### Finding the biaxial strain in the (001) plane for a set density in NbCoRhRu (Pmmm)

The task is to find the biaxial strain in the (001) plane that brings the density of NbCoRhRu (Pmmm) to 10.42 g/cm³, within 0.02 g/cm³. Each run uses PET-OMat-S in UPET. Runs are possible at 0, +1.5, +3 and +4.5 % only.

At 0 %, the first calculation gives 10.57 g/cm³. The current value is too high. It is known that stretching a crystal usually lowers its density. This points the search to +1.5 %, and the run there gives 10.41 g/cm³. This meets the target of 10.42 g/cm³ within the tolerance, so no further run follows.